We search 10 crystals of space group Cmcm for a crystal whose longitudinal speed of sound is 3.14 km/s to within 0.10 km/s. Each candidate is calculated separately with MACE-MPA-0, using MACE.

The mean nearest-neighbour distance of each candidate is known from earlier calculations and is listed in the table below.

| candidate | mean nearest-neighbour distance (Å) |
|---|---|
| CsYHgS3 | 2.753 |
| Cu3Ag3Pt | 2.667 |
| ThPt | 2.986 |
| ZrTiGe | 2.681 |
| RbCaYTe3 | 3.124 |
| CsAgO | 2.387 |
| MgTeO4 | 1.875 |
| Li4SnO4 | 1.977 |
| BaMgSO | 2.339 |
| HfSi2 | 2.566 |

For crystals of space group Cmcm, earlier results suggest that the longitudinal speed of sound is mostly lower where the mean nearest-neighbour distance is larger. We use this as a guide. The first candidate is BaMgSO, and its longitudinal speed of sound comes out as 4.77 km/s. The result is too high. Going to a larger mean nearest-neighbour distance leads us to ZrTiGe (mean nearest-neighbour distance 2.681 Å), with a result of 5.63 km/s. Contrary to the rule of thumb, ZrTiGe takes us away from the target. More than the mean nearest-neighbour distance is at play, so the search continues. Because the last result is too high, the next choice is RbCaYTe3, a crystal with a larger mean nearest-neighbour distance (3.124 Å). It gives 2.42 km/s. We next take ThPt, whose mean nearest-neighbour distance of 2.986 Å is closest to the linear estimate of 3.025 Å from the last two results. It gives 3.16 km/s. This crystal meets the target within the tolerance, and no further candidates need to be checked.